PBE calculations in VASP locate the biaxial strain in the (0001) plane that gives Ga2AsP (R3m) a mean nearest-neighbour distance of 2.4302 Å, within 0.0010 Å. We can run calculations only at 0, +0.75, +1.5 and +2.25 %.

The first run, at 0 %, gives 2.4109 Å.
The current result is too low, and stretching a crystal usually moves its atoms apart. The search therefore tries +0.75 % next and obtains 2.4179 Å.
A straight line through the last two runs reaches the target at about +2.07 %. The nearest available setting is +2.25 %, which gives 2.4308 Å.
This lies within the tolerance around the target of 2.4302 Å, so the search stops after three runs.